Among 9 cadmium-doped crystals, one is sought whose substitution energy equals 3.9 eV to within 0.1 eV. Calculations with PBEsol in the unnamed code are made for a single candidate at a time. Earlier calculations give the following values of change in volume per atom for the candidates.

| candidate | crystal structure | defect | change in volume (%) |
|---|---|---|---|
| MgIn7 | Fm-3m | Cd-doped, cell of 32 atoms | 0.312 |
| ZnO | rock salt | Cd-doped, cell of 32 atoms | 2.208 |
| Ba3In2O5F2 | I4/mmm | Cd-doped, cell of 24 atoms | 0.443 |
| Mg3Sc | Cu3Au type | Cd-doped, cell of 32 atoms | −0.615 |
| InRh | CsCl type | Cd-doped, cell of 32 atoms | −0.189 |
| ScAl2GaN4 | Pm | Cd-doped, cell of 32 atoms | 2.223 |
| AlGa3As2P2 | Cm | Cd-doped, cell of 32 atoms | 1.106 |
| La2O3 | P-3m1 | Cd-doped, cell of 45 atoms | −0.143 |
| AlAs | rock salt | Cd-doped, cell of 32 atoms | 1.348 |

Previous results show a tendency, within cadmium-doped crystals, for a larger change in volume per atom to go with a higher substitution energy. This informs the order in which candidates are examined.

The search starts with Cd-doped InRh, which gives 0.2 eV. The value falls short of the target, so the next candidate should have a larger change in volume per atom. Cd-doped AlAs, at 1.348 %, gives 0.7 eV. With the value below the target, a candidate with a larger change in volume per atom is needed, and Cd-doped ScAl2GaN4 (2.223 %) gives 3.9 eV. This is the crystal that was sought, and the search ends here.